## Which of the crystals of space group Cm has the wanted effective electron mass?

We have 10 crystals of space group Cm and want one with an effective electron mass of 0.28 mₑ, within 0.01 mₑ. The effective electron mass is calculated for one candidate at a time, with PBEsol using the unnamed code.

For each candidate, the band gap is known from earlier calculations:

| candidate | band gap (eV) |
|---|---|
| Mg2ZnHgTe3S | 0.99 |
| Mg2CdHg3S6 | 0.54 |
| Mg2Zn4Te3S3 | 0.68 |
| CaGe2Sn3O6 | 1.11 |
| In4Te5O | 0.51 |
| AlGaIn2As3P | 0.45 |
| Cu2HgSiSeS3 | 0.38 |
| AlGa4SbAs3P | 0.48 |
| Al5InSbAs4P | 1.04 |
| MgZnHgTe3 | 0.62 |

Earlier results for crystals of space group Cm show that those with a larger band gap mostly have a larger effective electron mass, and this guides the choice of candidates.

1. The search starts with MgZnHgTe3, which gives 0.07 mₑ.
2. Below the target: a larger band gap is needed, and CaGe2Sn3O6, at 1.11 eV, gives 0.42 mₑ.
3. A straight line through the last two results puts the target at a band gap of about 0.91 eV. Of the remaining candidates, Mg2ZnHgTe3S comes nearest, with 0.99 eV, and gives 0.11 mₑ.
4. A linear estimate from the two most recent results suggests a band gap of roughly 1.06 eV. The closest candidate left is Al5InSbAs4P, at 1.04 eV, which yields 0.15 mₑ.

After four runs, it is worth taking stock. The rule behind the search, together with the values computed so far, places the wanted band gap between 1.04 eV and 1.11 eV. None of the candidates left to try has a value in that interval, so the search stops at this point. Of the crystals computed, Al5InSbAs4P came closest, at 0.15 mₑ.